The task is to locate the biaxial strain in the (111) plane at which Ti (fcc) reaches a Drude plasma energy of 5.67 eV, with a tolerance of 0.01 eV. Calculations were done with PBE in SIESTA 5.4.2. Runs are available only at -0.8, 0, +0.8 and +1.6 %.

Starting at 0 % yields 5.73 eV. That is too high, and one run does not show which way to go. A second run at +0.8 % gives 5.66 eV. Since this is within tolerance, the search ends after two runs.